Using PET-OMat-S in UPET 0.3.1, I calculate the longitudinal speed of sound of one candidate at a time until one of 16 crystals of space group Cm reaches 6.07 km/s, within 0.10 km/s.

As a guide, here is the known mean atomic mass of each candidate.

| candidate | mean atomic mass (u) |
|---|---|
| Zn2Cd3Te2Se2S | 91 |
| In4SbP3 | 84 |
| Ag2HgSiTeSe3 | 101 |
| NiPt3W | 166 |
| Hf4TeSe2S5 | 97 |
| Al3Ga3Bi2N4 | 64 |
| SiGe3Sn2 | 81 |
| FeCo3Ni | 58 |
| W3Mo2N5 | 81 |
| Mg3Be2CdTe6 | 81 |
| GaInAsN | 68 |
| Sc2Al3InN6 | 31 |
| Al4As3P | 45 |
| HfTaSi3Ge | 86 |
| Ta2W4CN5 | 98 |
| ScGa3In2N6 | 47 |

Earlier results for crystals of space group Cm show that those with a higher mean atomic mass mostly have a lower longitudinal speed of sound. I use this to guide my choice. My first calculation is for Hf4TeSe2S5, and it gives 3.45 km/s. That is too low, so I turn to a crystal with a lower mean atomic mass: Al4As3P, whose mean atomic mass is 45 u. It gives 6.14 km/s. This crystal meets the requirement, so no further candidates need to be checked.